### Formation energy among crystals of space group P3m1 that contain nitrogen

Our aim was to find a candidate among 11 crystals of space group P3m1 that contain nitrogen with a formation energy within 0.07 eV/atom of -0.60 eV/atom. The calculations were done one crystal at a time in Quantum ESPRESSO with PBEsol.

From earlier calculations we already know the volume per atom for every candidate. These values are shown here:

```
candidate,volume per atom (Å³)
AlGa4B3As4N4,13.667
Hf2TiCN2,10.999
Ga3SbN2,16.015
Cd2SiGeN4,12.714
ZrZnN2,12.062
InPN2,14.400
Nb2Mo2CN3,10.287
In2AsN,21.180
ZrTiNbN3,10.514
NbMoN,12.720
Al2GaPN2,13.617
```

Earlier results for crystals of space group P3m1 that contain nitrogen show that those with a larger volume per atom mostly have a higher formation energy. We used this to guide which candidate to try.

We started with ZrTiNbN3, which gives -1.69 eV/atom. The result is too low. Ga3SbN2, with a volume per atom of 16.015 Å³, is a candidate with a larger volume per atom, and it gives -0.28 eV/atom. Drawing a straight line through the two latest results, we expect the target near a volume per atom of 14.767 Å³. The closest remaining candidate is InPN2 at 14.400 Å³, which gives 0.22 eV/atom. Against our rule of thumb, InPN2 ends up further from the target. This shows that the volume per atom is not the only thing that counts, so we continued the search. Since the result lies above the target, we turn to a crystal with a smaller volume per atom, namely Hf2TiCN2 (10.999 Å³), which yields -1.64 eV/atom. A linear estimate based on the last two results gives a volume per atom of about 12.901 Å³. Of the remaining crystals, NbMoN is closest at 12.720 Å³, and its result is -0.61 eV/atom. Since this is within the tolerance of the target, we can stop here.